The target is a density of 4.846 g/cm³ for CoSi2 (fluorite), to within 0.010 g/cm³. Runs with PBE in CP2K 2026.2 at different values of the biaxial strain in the (001) plane are used to locate it. We were able to run the calculations at -3, -1.5, 0, +1.5 and +3 %, and at no other settings.

The first run, at 0 %, gives 4.980 g/cm³.

With the value too high, the choice of the next setting follows from the fact that stretching a crystal usually lowers its density. Accordingly, +1.5 % is tried next, and it yields 4.920 g/cm³.

From a straight line through the latest two values, the target falls at roughly +3.3 %. Running the nearest setting, +3 %, gives 4.851 g/cm³.

The result is close enough to the target of 4.846 g/cm³, and the search stops after three runs.